At what strain along [001] under uniaxial stress does the minimum direct gap of SiGe3O8 (C2/m) reach 2.236 eV, to within 0.006 eV? We answer this with calculations using PBEsol in GPAW 26.7.0. The calculations can be carried out only at the following settings: -2.4, -1.6, -0.8 and 0 %.

The first run, at 0 %, gives 2.113 eV. With the first run made at a limit of the range and its value too low, settings on only one side are left for consideration. −0.8 % is selected next. The result is 2.136 eV. Since the last step helped without reaching the target, we carry on to −1.6 % and find 2.179 eV. The straight line through the last pair of points crosses the target at about −2.66 %, so the next run is at −2.4 %, the nearest setting. It yields 2.234 eV. This lies within the tolerance, so we are finished after four runs.